NiSb (NiAs type): setting the Fermi velocity by means of biaxial strain in the (0001) plane

The aim is to find the biaxial strain in the (0001) plane at which the Fermi velocity of NiSb (NiAs type) reaches 6.401 ×10⁵ m/s, within 0.070 ×10⁵ m/s. This is determined by calculations with r2SCAN in VASP. The set of admissible settings is restricted to -2, -1, 0, +1 and +2 %.

The search begins at −2 %, where the result is 7.156 ×10⁵ m/s. With the first run placed at the limit of the range and its value above the target, the choice of direction is fixed. The workflow proceeds to −1 %, for which the result is 6.921 ×10⁵ m/s. From the last two points, a linear estimate puts the target at roughly +1.2 %. Using +1 %, the nearest available setting, the calculation gives 6.231 ×10⁵ m/s. The target lies between the results at −1 % and +1 %, so the next run is made at 0 %, between the two. It gives 6.589 ×10⁵ m/s. For the neighbouring settings 0 % and +1 %, the calculated values enclose the target of 6.401 ×10⁵ m/s. Neither is within the tolerance, so the search closes without a result. The closest value, 6.231 ×10⁵ m/s, belongs to +1 %, and a linear estimate places the target near +0.5 %.

The runs described above are listed below in the order in which they were performed.

| strain (%) | mean Fermi velocity (×10⁵ m/s) |
|---|---|
| −2 | 7.156 |
| −1 | 6.921 |
| 1 | 6.231 |
| 0 | 6.589 |